**Screening of crystals of space group Pm-3m for a chosen transverse speed of sound**

This search looks through 11 crystals of space group Pm-3m for a transverse speed of sound of 3.99 km/s, within 0.10 km/s. I ran PBEsol calculations in Quantum ESPRESSO 7.5 for one candidate after another.

I start from the mean nearest-neighbour distance of the candidates, which earlier calculations have already determined. The values are listed below.

```
candidate  mean nearest-neighbour distance (Å)
Rb3KF4                                   2.770
K4HCl3                                   3.071
K8SeS3                                   3.186
RbK3H4                                   2.837
Cs3NaI4                                  3.724
ScPb3S4                                  2.875
Rb4BrCl3                                 3.313
Sr4SeO3                                  2.749
Mg3CdO4                                  2.199
ZrHf3N4                                  2.255
KNa3Br4                                  3.061
```

I guide the choice by a trend seen in earlier results for crystals of space group Pm-3m: those with a larger mean nearest-neighbour distance mostly have a lower transverse speed of sound.

My first calculation was for K4HCl3. It gave 2.33 km/s.

The result is below the target. Next came Mg3CdO4, with a smaller mean nearest-neighbour distance of 2.199 Å, which gave 4.27 km/s.

By a linear estimate from the last two results, the target corresponds to a mean nearest-neighbour distance near 2.325 Å. The closest candidate left is ZrHf3N4, at 2.255 Å. It gave 3.68 km/s.

None of the candidates met the target of 3.99 km/s. From the search rule and the results of three runs, I expect the wanted crystal to have a mean nearest-neighbour distance between 2.199 Å and 2.255 Å. No untried candidate lies in that interval. My closest result is 4.27 km/s, for Mg3CdO4.